This record asks which of 11 crystals that contain gallium has a shear modulus of 39.9 GPa, to within 2.0 GPa. The shear modulus is calculated for one candidate at a time with PBEsol in VASP.

The table below lists the mean nearest-neighbour distance of each candidate, taken from earlier calculations.

```
candidate    structure  mean nearest-neighbour distance (Å)
YSc2GaN4          P2/m                                2.215
Ga2In2SeS3          Pm                                2.446
Al4GaAs2P3         R3m                                2.389
AlGaTeS2          P4_3                                2.338
GaInTl2Se4       I-42m                                2.683
Ga3As2N           P3m1                                2.202
GaB2Sb3           P3m1                                2.351
Al3Ga2As3P2         Cm                                2.392
GaInSbP           Pmm2                                2.518
GaInO3             R-3                                1.988
AlGaCdSe4          I-4                                2.444
```

Earlier work on crystals that contain gallium suggests that their mean nearest-neighbour distances and shear moduli mostly move in opposite directions, a larger mean nearest-neighbour distance going with a lower shear modulus. That guided the selection here.

1. The first candidate is GaInO3, with a shear modulus of 74.5 GPa.
2. To bring the value down, a candidate with a larger mean nearest-neighbour distance is needed. Ga3As2N, whose mean nearest-neighbour distance is 2.202 Å, gives 39.0 GPa.

The result lies within the tolerance, which makes this the crystal being looked for.